## Determination of the strain along [100] under uniaxial stress yielding a specified volume per atom for Ta3VO10 (Pm)

Calculations with PET-OMat-S in UPET were used to find the strain along [100] under uniaxial stress at which Ta3VO10 (Pm) attains a volume per atom of 13.56 Å³, within 0.02 Å³. No settings other than -2, -1, 0, +1 and +2 % can be used in the calculations.

A first run was made at 0 % and gave 13.74 Å³. Because stretching a crystal usually gives it more volume, a value that is too high indicates on which side the next setting should lie. Accordingly, -2 % was tried, with a result of 13.55 Å³. This lies within the tolerance, and the search was ended after two runs.